### Looking for the right minimum direct gap among sheets that contain sulfur

We are looking for a crystal with a minimum direct gap of 1.090 eV, within 0.040 eV, among 15 sheets that contain sulfur. The minimum direct gap of each candidate is calculated with LDA in Quantum ESPRESSO 7.5, one by one. Previous calculations provide a starting point: the mean nearest-neighbour distance of each candidate, shown here.

\begin{tabular}{lrr}
\hline
candidate & form & mean nearest-neighbour distance (Å) \\
\hline
TaVPbS6 & single layer & 2.399 \\
Mo2SeS3 & single layer & 2.396 \\
PtS2 & single layer & 2.362 \\
MoTeS & 2 layers & 2.498 \\
ZrS2 & 5 layers & 2.532 \\
WTeS & single layer & 2.503 \\
SnSeS & single layer & 2.596 \\
Bi2S3 & single layer & 2.748 \\
ZrSeS & 2 layers & 2.571 \\
WMoS4 & single layer & 2.382 \\
SiS2 & 3 layers & 2.289 \\
WS2 & 3 layers & 2.385 \\
PtSeS & 2 layers & 2.419 \\
MoSeS & 2 layers & 2.422 \\
SnS & single layer & 2.672 \\
\hline
\end{tabular}

Among sheets that contain sulfur, a larger mean nearest-neighbour distance has mostly gone together with a smaller minimum direct gap in earlier results. That helps decide which candidate to try. Our first calculation, for WMoS4, gives 1.854 eV. The value lies above the target. A crystal with a larger mean nearest-neighbour distance should help, so SnSeS (2.596 Å) is next, giving 0.985 eV. A straight line through the last two results puts the target at a mean nearest-neighbour distance of about 2.570 Å. Of the crystals left, ZrSeS comes closest, at 2.571 Å, and it gives 1.099 eV. With this result, the search is over: this is the crystal we wanted, found after three runs.